For GaCo4Ge3 (Pmc2_1), I want the pressure that puts the density at 8.28 g/cm³, within 0.02 g/cm³. The runs use PBE in VASP. Only the settings 0, 1.5, 3, 4.5 and 6 GPa can be calculated here.

The first run, at 6 GPa, gives 8.48 g/cm³. Because pressure raises the density and the current value is too high, the next setting to try is 4.5 GPa. It gives 8.41 g/cm³. A linear estimate from the last two runs puts the target near 1.7 GPa, so I run at 1.5 GPa, the closest available setting. It gives 8.25 g/cm³. The runs at 1.5 GPa and 4.5 GPa lie on either side of the target, so I go to 3 GPa between them and obtain 8.33 g/cm³. The closest result I obtained is 8.25 g/cm³, for 1.5 GPa. It is not within the tolerance of the target. The neighbouring settings 1.5 GPa and 3 GPa bracket 8.28 g/cm³, and a straight line between their results crosses it at about 2.1 GPa.